## Finding the pressure at which AlBN2 (P-6m2) reaches the wanted maximum zone-centre phonon frequency without LO shift

I wanted to find the pressure at which AlBN2 (P-6m2) has a maximum zone-centre phonon frequency without LO shift of 1250.1 cm⁻¹ (tolerance 1.0 cm⁻¹), so I ran VASP 6.6.1 with PBE+D3(BJ) at several settings. Of all the settings, only 0, 1.5, 3 and 4.5 GPa are open to me for runs.

I started at 4.5 GPa and got 1258.4 cm⁻¹. The value from my first run was too high, and that run had used the last setting available in that direction. That left one side only, so I tried 1.5 GPa and got 1241.5 cm⁻¹. Following a straight line through the last two results, I expected the target near 3.0 GPa. So I tried 3 GPa, the nearest setting, and got 1250.2 cm⁻¹. Close enough to the target, so I stopped here.